I sought the pressure at which the volume per atom of HfC (rock salt) reaches 11.859 Å³ within 0.030 Å³, using PBEsol calculations in the unnamed plane-wave code. Calculations can be carried out only at the following settings: 0, 4, 8 and 16 GPa.

My first run used 0 GPa and gave a value of 12.222 Å³. It is known that pressure lowers the volume per atom. As my value so far was too high, I moved to 4 GPa, where the calculation gave 12.032 Å³. The last two runs, joined by a straight line, point to about 7.6 GPa. At 8 GPa, the closest available setting, I obtained 11.856 Å³. This lies within the tolerance around the target of 11.859 Å³, so I ended the search after three runs.